### Finding the strain along [001] under uniaxial stress that gives Ta2Nb4CN2 (C2) the wanted density

Here's the question: at which strain along [001] under uniaxial stress does the density of Ta2Nb4CN2 (C2) reach 10.565 g/cm³, to within 0.005 g/cm³? We answer it with r2SCAN calculations in VASP 6.6.1. Before guessing, remember that the setting can only be -1, -0.5, 0, +0.5 and +1 %, because those are the runs we are able to do.

Starting with 0 %, the result is 10.523 g/cm³. So far the result is too low. We know that stretching a crystal usually lowers its density. That points us to −1 %, which comes out at 10.568 g/cm³.

Close enough to 10.565 g/cm³, and the search ends after two runs. Between the runs, an interpolation puts exactly 10.565 g/cm³ at about −0.933 %.